Searching among crystals of three elements for a wanted Debye temperature

The task is to find, among 15 crystals of three elements, one whose Debye temperature is 1033.62 K, within 10.00 K. Candidates are calculated one after another with PET-OMat-S in UPET.

Here are the candidates with their known mean atomic masses:

```
candidate	structure	mean atomic mass (u)
NbV2Ga	Ama2	66
MgPt2W	P4/mmm	150
In4As3P	P3m1	89
ScInN2	Amm2	47
Ta3NbO8	P2/m	64
In6FeOs	Pmn2_1	117
Si6GeC7	I-4m2	23
Co2PdPt	Cmmm	105
CrFe10W	Cm	66
InCuSn	half-Heusler	99
CoNiRu2	P-6m2	80
Mn2CoPd	P4/mmm	69
Zr5SnN8	F-43m	49
Co2AgIr	P4/mmm	104
NiPdSn2	Pmc2_1	101
```

We choose candidates with one rule in mind: in earlier results for crystals of three elements, those with a higher mean atomic mass mostly had a lower Debye temperature.

First up is In4As3P, which gives 243.95 K.

Because the result is too low, ScInN2 is calculated next. Its mean atomic mass of 47 u is lower, and it yields 591.34 K.

The result is below the target, which points to a crystal with a lower mean atomic mass. For Si6GeC7, with a mean atomic mass of 23 u, the value obtained is 1037.76 K.

The value is within the tolerance, so the search ends with this crystal after three runs.